**Which thickness of a film with (11-20) faces gives the wanted band gap for Mg2Hg2SeS3 (R3m)**

This search looks for the thickness of a film with (11-20) faces that gives Mg2Hg2SeS3 (R3m) a band gap of 2.4 eV. The tolerance is 0.1 eV. Each run uses PBE in the unnamed plane-wave code. Only 4.2, 6.3, 8.4 and 10.5 Å can be used. Other settings are not available for runs.

At 6.3 Å, the first calculation gives 1.7 eV.

The value is below the target. One run does not show which way to go. So a second run is made at 8.4 Å, giving 1.6 eV.

The target lies the other way. The next setting is 4.2 Å. It yields 2.4 eV.

Result at 4.2 Å: 2.4 eV. It meets the target. The search needed three runs.